Calculations with PBEsol in FLEUR serve to find the pressure that brings the band gap of Mg3ZnO4 (P4/mmm) to 2.746 eV, to within 0.010 eV. Calculations are available only at 0, 2.5, 5 and 10 GPa, so the answer must be chosen from these settings.

At 0 GPa, the starting point, the result is 2.588 eV.

The value from the first run, made at a limiting setting, falls below the target. The search therefore continues on the only side left, where 5 GPa gives 2.744 eV.

The target of 2.746 eV is thereby reached within the tolerance, after two runs in total.